The question was which of these 10 crystals of space group Cm that contain tin has a volume per atom of 23.8 Å³, give or take 0.8 Å³. I ran the candidates one by one with PBE in GPAW.

Each candidate's mean atomic mass was already available:

| candidate | mean atomic mass (u) |
|---|---|
| Si5SnC6 | 27.60 |
| Si2Ge2SnC | 55.36 |
| Cs2Sn4Br5Cl5 | 82.34 |
| Si2GeSnC2 | 45.26 |
| Ge13Sn3 | 81.27 |
| Si4Ge3Sn | 56.12 |
| GeSnTeS | 87.75 |
| Si2SnPb5 | 151.36 |
| Si3Ge8SnPb2 | 85.60 |
| Si2Ge3Sn | 65.46 |

Earlier results help here. For crystals of space group Cm that contain tin, those with a higher mean atomic mass mostly show a larger volume per atom. So the mean atomic mass guides the search. The first candidate was Si2GeSnC2. Its volume per atom came out at 15.5 Å³. That is too low, so I picked a crystal with a higher mean atomic mass: Ge13Sn3, at 81.27 u. It gave 26.2 Å³. A straight line through the last two results puts the target at a mean atomic mass of about 73.19 u. Of those left, Si2Ge3Sn comes nearest, at 65.46 u. It gave 24.5 Å³. That matches 23.8 Å³ within the tolerance. This is the one. It took three runs.